I wanted the pressure at which TiPbSO2 (Amm2) has a density of 6.485 g/cm³, to within 0.040 g/cm³. To find it, I ran PBE in VASP 6.6.1. The only settings available for runs are 0, 4, 8 and 12 GPa.

At 12 GPa the result is 7.284 g/cm³. The result so far is too high. Since pressure raises the density, I moved to 8 GPa, which gives 7.059 g/cm³. Drawing a straight line through the last two results puts the target near -2.2 GPa. So next is 0 GPa, giving 6.477 g/cm³. This lies within the tolerance, which ends the search after three runs.